## Finding the strain along [11-20] under uniaxial stress at which TiTaTe4 (P-3m1) reaches a target mean nearest-neighbour distance

We search for the strain along [11-20] under uniaxial stress at which the mean nearest-neighbour distance of TiTaTe4 (P-3m1) equals 2.736 Å within 0.001 Å, using LDA in SIESTA 5.4.2. Runs can only be done at -4.5, -3, -1.5 and 0 %. Nothing in between is available.

The first run, at 0 %, gives 2.747 Å. The value so far is too high. Since stretching a crystal usually moves its atoms apart, the next run moves to −3 %, which gives 2.737 Å. The target of 2.736 Å is met within the tolerance, and the search finishes after two runs.